This report follows a search among 15 crystals of space group Cm that contain sulfur. The target is a band gap of 1.820 eV within 0.070 eV, and we calculate each candidate with PBE in SIESTA 5.4.2. Earlier calculations provide the formation energy of each candidate, listed below.

```
candidate,formation energy (eV/atom)
Mg5Zn3TeSeS6,-1.098
Mg7ZnTeSeS6,-1.247
Cd10Te8SeS,-0.427
Hg2SeS,-0.403
AlGaS3,-0.825
Zn3Cd2SeS4,-0.732
Cu2As2TeSe2S3,0.018
Pb3TeSeS,-0.530
Mg3HgS4,-1.178
Cd8Te6SeS,-0.407
Mg2SeS,-1.389
Ta3VS10,-0.668
Hg4Se3S,-0.317
Zn4CdSeS4,-0.758
Mg3Sn2PbSe3S3,-0.911
```

Among crystals of space group Cm that contain sulfur, a higher formation energy mostly goes with a smaller band gap, according to earlier results. The search uses this to pick candidates.

We start with Cu2As2TeSe2S3, which gives 0.000 eV. Too low. We therefore turn to AlGaS3, whose formation energy is lower at -0.825 eV/atom, and obtain 1.081 eV. We are below the target and move to a lower formation energy: Mg3HgS4, at -1.178 eV/atom, yields 1.860 eV. This is the crystal in question, and the search ends after three runs.